The target is a volume per atom of 16.96 Å³, within 0.70 Å³. The candidates are 10 crystals of three elements. They are calculated one after the other with MACE-MPA-0 in MACE. For guidance, here is the known mean atomic mass of each candidate:

```
candidate,structure,mean atomic mass (u)
TiGeO3,cubic perovskite,33.70
TiTaRu2,Pmma,107.74
VCr3Si4,R3,39.91
BaCa3O4,C2/m,40.20
CoNiSi4,I4_1/amd,38.33
Al3GaSb4,P-4m2,79.71
MgCdTe2,R3m,97.98
CaNi2Ge2,I4/mmm,60.54
HfTi3O8,I4/mmm,37.51
KTaO3,cubic perovskite,53.61
```

Among crystals of three elements, those with a higher mean atomic mass mostly have a larger volume per atom. We use this trend to choose the next candidate.

For the first candidate, HfTi3O8, the volume per atom is 9.78 Å³. Since the result is too low, the next choice is CaNi2Ge2, with a higher mean atomic mass of 60.54 u. The calculation gives 16.69 Å³. This crystal is the one we were looking for. The search ends after two runs.